Finding the biaxial strain in the (0001) plane that gives Sb2TeSe2 (R-3m) a chosen mean nearest-neighbour distance

Runs with PBE+D3(BJ) in VASP are used to find the biaxial strain in the (0001) plane that brings the mean nearest-neighbour distance of Sb2TeSe2 (R-3m) to 2.899 Å, within 0.001 Å. The choice is limited to 0, +1, +2 and +3 %, since runs are possible only there.

The search starts at +3 %, which gives 2.908 Å.

The value so far is too high. Since stretching a crystal usually moves its atoms apart, the next setting is +2 %, which gives 2.899 Å.

This is within the tolerance, so the search ends after two runs.